The search covers 10 crystals that contain hafnium, of which one with a formation energy of -3.3613 eV/atom, to within 0.1000 eV/atom, is required. Each candidate is calculated individually with PBEsol in CP2K. For each candidate, the mean atomic mass is already available and is listed below.

| candidate | structure | mean atomic mass (u) |
|---|---|---|
| RbScHf2O6 | P4/mmm | 58.3 |
| Zr3HfO8 | C2/m | 48.3 |
| HfAl2PbO6 | P4/mmm | 53.6 |
| KHf2BiO6 | I-42m | 70.1 |
| HfSi2 | P6/mmm | 78.2 |
| HfWO5 | Pmc2_1 | 63.2 |
| HfTi2NiSi4 | Pm | 55.7 |
| Zr2Hf2TiAlN6 | C2 | 58.2 |
| Zr2HfTiO8 | Amm2 | 44.7 |
| SrSc2HfO6 | R32 | 45.2 |

The choice is guided by a trend in earlier results for crystals that contain hafnium: those with a higher mean atomic mass mostly show a higher formation energy.

HfAl2PbO6 is calculated first and gives -2.5859 eV/atom. Since the value exceeds the target, the next candidate should have a lower mean atomic mass. The choice falls on SrSc2HfO6 (45.2 u), which gives -3.3570 eV/atom. This crystal is therefore the one sought, and the search ends.